The question is which of 12 sheets that contain aluminium has an ionisation energy of 8.0 eV, within 0.1 eV. The ionisation energy is calculated with PBE+D3(BJ) in VASP, one candidate at a time. Here are the band gaps of the candidates, taken from calculations done before:

\begin{tabular}{lrr}
\hline
candidate & form & band gap (eV) \\
\hline
AlCuI4 & 2 layers & 0.526 \\
AlCl3 & 3 layers & 5.258 \\
AlGaCl6 & single layer & 3.968 \\
MgAl2S4 & 2 layers & 2.085 \\
Al2PCl & single layer & 0.660 \\
Al2SeS & 2 layers & 1.717 \\
AlAgCl4 & single layer & 3.188 \\
AlOF & 3 layers & 5.572 \\
NbAlBr2N2 & single layer & 1.119 \\
AlAuSe2 & 2 layers & 0.534 \\
AlB3P2N2 & single layer & 1.653 \\
AlGaIn2Se6 & single layer & 1.158 \\
\hline
\end{tabular}

Looking at earlier results for sheets that contain aluminium, the ones with a larger band gap mostly show a higher ionisation energy, so the band gap serves as a guide in the choice. First up is MgAl2S4, with an ionisation energy of 5.3 eV. We are below the target, so I chose AlOF, which has a larger band gap (5.572 eV). The calculation gives 8.0 eV. The answer is AlOF, with 8.0 eV, found after two runs.